**Exercise: a search through crystals of space group R-3 for a chosen band gap**

In this exercise, we search 9 crystals of space group R-3 for one with a band gap of 2.97 eV, to within 0.20 eV. Each candidate is calculated separately with r2SCAN in GPAW 26.7.0. The crystal structures had been relaxed with PBE before these calculations. Before starting, here is the mean atomic mass of every candidate:

\begin{tabular}{lr}
\hline
candidate & mean atomic mass (u) \\
\hline
ScAlGa2O6 & 30.74 \\
Cu5AgSn6 & 94.82 \\
MgHfO3 & 50.16 \\
MgZrO3 & 32.71 \\
CaSnB2O6 & 27.64 \\
ZnSnO3 & 46.42 \\
Ge & 72.63 \\
Cu2IrOsO6 & 60.55 \\
LiTaO3 & 47.18 \\
\hline
\end{tabular}

We pick candidates with one trend in mind. In earlier results for crystals of space group R-3, a higher mean atomic mass mostly came with a smaller band gap. First we calculate Ge and obtain 0.00 eV. That is too low, so the next candidate should have a lower mean atomic mass: ZnSnO3, with 46.42 u. It gives 1.91 eV. Fitting a straight line through the last two results, the target lies near a mean atomic mass of 31.87 u. So we try MgZrO3, with a mean atomic mass of 32.71 u, and obtain 5.08 eV. The search ends here without a hit. The rule that guided it, combined with what we computed, points to a mean atomic mass somewhere from 32.71 u to 46.42 u. There is no untried candidate in that interval, so we stop. For the record, the closest result was the one for ZnSnO3, at 1.91 eV.